Goal: a mean nearest-neighbour distance of 1.862 Å for TiO2 (C2/m), within 0.001 Å, by choosing the biaxial strain in the (001) plane. Method: PBEsol, run in Quantum ESPRESSO 7.5. Only the settings 0, +0.8, +1.6 and +2.4 % are open to us.

The first run, at 0 %, gives 1.851 Å. At this point the value is too low. A known fact helps here: stretching a crystal usually moves its atoms apart. It points the search toward +1.6 %. The value for +1.6 % is 1.862 Å. That result is close enough to the target of 1.862 Å. The search stops here.